### Matching a desired net spin moment per atom within a set of crystals that contain nitrogen

Suppose we need a crystal with a net spin moment per atom of 0.460 μB, within 0.040 μB, from a set of 12 crystals that contain nitrogen. Calculations with WC in GPAW are done for one candidate after another. All structures were first relaxed with PBEsol and then used as they were.

The table below lists the density of states near the Fermi level of each candidate, taken from earlier calculations.

```
candidate	structure	DOS within 0.2 eV of the Fermi level (states/eV per atom)
HfTiCrN3	I4mm	0.35
CrMoN2	P4/mmm	0.74
Co4N	Pm-3m	1.33
TiCr3N4	Pm-3m	0.74
TaVN2	P4/mmm	0.69
ZrHfCrN3	I4mm	0.35
MnBeN2	P6_3/mmc	0.36
VZn4N4	P-43m	0.37
Ta2Nb2CrN5	P-6m2	0.30
Mg4VN4	P-43m	0.33
HfCrAlN3	I4mm	0.17
Fe4N	Pm-3m	1.09
```

The choice is guided by a trend seen in earlier results for crystals that contain nitrogen: a higher density of states near the Fermi level mostly comes with a larger net spin moment per atom. The search opens with Fe4N, whose net spin moment per atom is 1.477 μB. The value lies above the target, so the next candidate should have a lower density of states near the Fermi level. We choose Ta2Nb2CrN5 (0.30 states/eV per atom) and obtain 0.035 μB. The result is too low. Following the rule of thumb, we pick TaVN2, which has a higher density of states near the Fermi level of 0.69 states/eV per atom, and obtain 0.185 μB. Being below the target, this points to a higher density of states near the Fermi level, so we try CrMoN2 at 0.74 states/eV per atom. It yields 0.460 μB. That settles the search: this crystal is the one that was looked for.